**Screening crystals with the Heusler structure by maximum zone-centre phonon frequency without LO shift**

The question is which of 11 crystals with the Heusler structure has a maximum zone-centre phonon frequency without LO shift of 189.8 cm⁻¹, within 10.0 cm⁻¹. We calculate the maximum zone-centre phonon frequency without LO shift one candidate at a time, with PBEsol in GPAW.

Before choosing, we list the volume per atom of each candidate, which earlier calculations have already provided.

| candidate | volume per atom (Å³) |
|---|---|
| Li2AlAg | 14.941 |
| Al2CoCu | 12.104 |
| Li2InPb | 20.130 |
| Ta2CdMo | 17.329 |
| CsNa2As | 28.203 |
| LiGaPd2 | 13.380 |
| VNi2Si | 11.278 |
| Al2CoIr | 12.500 |
| NaHg2Bi | 25.439 |
| KAg2Sb | 22.509 |
| TiFe2Sn | 13.284 |

Among crystals with the Heusler structure, a larger volume per atom has mostly gone with a lower maximum zone-centre phonon frequency without LO shift in earlier results. We use this to decide which candidate to try.

The first candidate is Li2AlAg, and its maximum zone-centre phonon frequency without LO shift comes out as 409.3 cm⁻¹. That is too high, so we turn to a crystal with a larger volume per atom: CsNa2As, whose volume per atom is 28.203 Å³. It gives 139.2 cm⁻¹. If we draw a straight line through the last two results, the target falls at a volume per atom of roughly 25.719 Å³. The closest candidate left is NaHg2Bi, at 25.439 Å³, which yields 132.3 cm⁻¹. The result for NaHg2Bi went against the rule of thumb, away from the target. This shows the volume per atom is not the whole story, and the search continues. Since the value is too low, we pick a candidate with a smaller volume per atom. That is KAg2Sb, at 22.509 Å³, which yields 183.8 cm⁻¹. With this crystal the target of 189.8 cm⁻¹ is met, and the search ends after four runs.